## Target density for AlCu (WC type): search over strain along [1-100] under uniaxial stress

The question for AlCu (WC type) is which strain along [1-100] under uniaxial stress gives a density of 5.546 g/cm³ within 0.005 g/cm³. Runs with MACE-MPA-0 in MACE 0.3.16 settle it. The setting can take the values -2, -1, 0, +1 and +2 %, and runs at intermediate settings are not possible.

A first run at +2 % yields 5.522 g/cm³. The value so far is too low. Since stretching a crystal usually lowers its density, the next run moves to 0 %. It gives 5.569 g/cm³.

A straight line through the last two runs reaches the target at about +1.0 %. The nearest available setting is +1 %, which gives 5.546 g/cm³. The result is close enough to 5.546 g/cm³, and no further runs are needed.